We look for the strain along [11-20] under uniaxial stress that brings the uniaxial stress of NaNbO3 (R-3) to 1.480 GPa, within 0.300 GPa, using PBE calculations in the unnamed code. We can compute the crystal only at -2, -1, +1 and +2 %.

At −2 %, the calculation returns −2.748 GPa.

So far the result is too low, and physics points the way: more stretching needs more tensile stress. The search therefore tries −1 % and obtains −1.387 GPa.

A straight line through the last two runs reaches the target at about +1.1 %. The nearest available setting is +1 %, and it gives 1.385 GPa.

That is within the tolerance, so the search stops here.